Which of 10 crystals that contain tantalum has a minimum direct gap of 1.318 eV, within 0.080 eV? We calculate the minimum direct gap with LDA in SIESTA 5.4.2, one candidate at a time.

We already know the formation energy of each candidate from previous calculations. The values are as follows.

| candidate | formation energy (eV/atom) |
|---|---|
| YTaO4 (P2/c) | -3.7484 |
| K2TaNbO6 (P4/mmm) | -3.0905 |
| Li2TaNbO6 (P4/mmm) | -2.8916 |
| Ba3CaTa2O9 (P-3m1) | -3.5949 |
| TaFeSb (half-Heusler) | -0.3256 |
| Cs3TaNb2O9 (P4mm) | -2.9337 |
| KTaO3 (cubic perovskite) | -3.1687 |
| Na2TaNbO6 (P4/mmm) | -2.9735 |
| TaAlPb2O6 (P4/mmm) | -2.7351 |
| Ta3NbO10 (Pm) | -3.2032 |

For crystals that contain tantalum, earlier results link a higher formation energy to a smaller minimum direct gap in most cases. We let this steer the search.

The first candidate is KTaO3. It gives 2.698 eV. Since the value lies above the target, we move to a higher formation energy and take Li2TaNbO6, at -2.8916 eV/atom. It yields 1.929 eV. We fit a straight line to the last two results and read off a formation energy of about -2.6714 eV/atom. Next is TaAlPb2O6, whose formation energy of -2.7351 eV/atom is closest. It gives 1.267 eV. The result lies within the tolerance of the target, which makes this the crystal we seek.